Screening crystals that contain indium by elastic constant C11

The question is which of 11 crystals that contain indium has an elastic constant C11 of 240.7 GPa, within 10.0 GPa. The elastic constant C11 is calculated with SevenNet-l3i5 in SevenNet 0.13.0, one candidate at a time. Previous calculations provide the mean nearest-neighbour distance for all candidates, as follows:

```
candidate   structure  mean nearest-neighbour distance (Å)
CrInFeCu         P4mm                                2.550
LaIn3B4O12        R32                                1.553
Al2GaInS6          R3                                2.432
ScAlIn2O6         R-3                                1.998
Ti6InSn          Pm-3                                2.662
In3AsP2          P3m1                                2.593
InCoAu       P6_3/mmc                                2.674
AlIn3Bi2P2        R3m                                2.694
InFe3C          Pm-3m                                2.092
ZnIn2S4           I-4                                2.411
Zr6In2Ni        P-62m                                2.858
```

The choice of candidates rests on earlier results for crystals that contain indium: those with a larger mean nearest-neighbour distance mostly have a lower elastic constant C11.

1. The search begins with Zr6In2Ni, whose elastic constant C11 is 122.4 GPa.
2. Since the value is too low, the next choice is ZnIn2S4, whose mean nearest-neighbour distance is smaller at 2.411 Å. The result is 44.8 GPa.
3. Against the rule of thumb, ZnIn2S4 moved the value away from the target. The mean nearest-neighbour distance evidently does not decide alone. I continued from there. Since the value is too low, the next choice is LaIn3B4O12, whose mean nearest-neighbour distance is smaller at 1.553 Å. The result is 236.3 GPa.

This crystal is the one being sought, so the search ends after three runs.